**Locating the pressure at which AlGaB2N4 (R3m) reaches a set mean nearest-neighbour distance**

We want the pressure at which AlGaB2N4 (R3m) has a mean nearest-neighbour distance of 1.660 Å, to within 0.001 Å. The runs use r2SCAN-L in VASP. The available settings are 0, 3, 6 and 9 GPa. There are no runs at any other setting.

We start at 0 GPa. That gives 1.665 Å. We know that pressure usually brings the atoms closer together. With the current value too high, that points to 6 GPa, and the run there gives 1.655 Å. A linear estimate from the last two runs gives about 3.0 GPa. The closest available setting is 3 GPa, and it gives 1.660 Å. That meets the target of 1.660 Å within the tolerance, which ends the search.